### On the choice of pressure for a specified mean nearest-neighbour distance in In3Cu5O4 (Cm)

The target is a mean nearest-neighbour distance of 1.905 Å for In3Cu5O4 (Cm), with a tolerance of 0.001 Å. The pressure is varied between runs, each calculated with r2SCAN in VASP. At settings other than 0, 1.5, 3, 4.5 and 6 GPa, no runs could be done.

The search begins at 0 GPa, where the result is 1.923 Å. The current result is too high, and pressure usually brings the atoms closer together. This fixes the side on which the next setting is chosen. At 1.5 GPa the calculation gives 1.917 Å. A linear estimate from the last two results places the target near 4.5 GPa. The run is made at 4.5 GPa, the closest available setting, and yields 1.905 Å. At 4.5 GPa the value is 1.905 Å, which satisfies the target. In all, three runs were required.